Which of 9 crystals of space group Immm has a bulk modulus of 157 GPa, within 2 GPa? We calculate the bulk modulus one candidate at a time with MEAM in LAMMPS.

Earlier calculations supply the mean nearest-neighbour distance for all candidates. We list them in the table below.

| candidate | mean nearest-neighbour distance (Å) |
|---|---|
| Cu4Pt | 2.56 |
| Co2Ni3 | 2.49 |
| Ni6Pd | 2.48 |
| FeCo4 | 2.47 |
| Ni2Pd | 2.57 |
| Co2Ni5 | 2.49 |
| Al6Co | 2.65 |
| Co3Cu2 | 2.49 |
| Ni3Pd2 | 2.53 |

For crystals of space group Immm, earlier results link a larger mean nearest-neighbour distance mostly to a lower bulk modulus. We pick candidates with this in mind.

The search begins with Co2Ni5 and obtains 197 GPa. That is too high, so we take a crystal with a larger mean nearest-neighbour distance: Cu4Pt, with 2.56 Å. It gives 158 GPa. This meets the target 157 GPa, so this crystal is the one we look for. The search ends after two runs.